The aim of this search is the biaxial strain in the (0001) plane that brings the band gap of PtSnS4 (P3m1) to 1.31 eV within 0.01 eV. All runs use r2SCAN+rVV10 in VASP 6.6.1. My runs are restricted to -3, -2, -1 and 0 %.

My first calculation was at 0 %. The result is 1.15 eV. First run: extreme setting, value too low. Remaining settings lie on one side. Run at −1 % gives 1.24 eV. Fitting a line to the last two runs puts the target at about −1.8 %, so I went to −2 % as the nearest setting. It gives 1.31 eV. That is close enough to the target of 1.31 eV, and the search ends here.